The aim here is to find the biaxial strain in the (0001) plane at which LiAlS2 (P3m1) has a density of 2.131 g/cm³, within 0.008 g/cm³. The density was calculated with PBEsol in Quantum ESPRESSO. The setting can take only the values -3, -1.5, 0, +1.5 and +3 %, and no other values were available for the calculations.

We started at +1.5 %, which gives 2.052 g/cm³. Our value is too low. We know that stretching a crystal usually lowers its density, so the next setting to try is −1.5 %, and it yields 2.128 g/cm³. The result falls within the tolerance, which completes the search after two runs.